A target density of 4.31 g/cm³, with a tolerance of 0.01 g/cm³, is set for Ba3Zr2S7 (I4/mmm). The required biaxial strain in the (001) plane is located by calculations with PET-MAD-S 1.6 in UPET 0.3.1. Only the settings -2.4, -1.6, -0.8 and 0 % are available for runs.

A value of 4.21 g/cm³ results from the initial run at 0 %.

Because stretching a crystal usually lowers its density, and the value so far is too low, the search was moved to −1.6 %. A value of 4.31 g/cm³ was found. With this, 4.31 g/cm³ is reached within the tolerance, and no further setting is tried.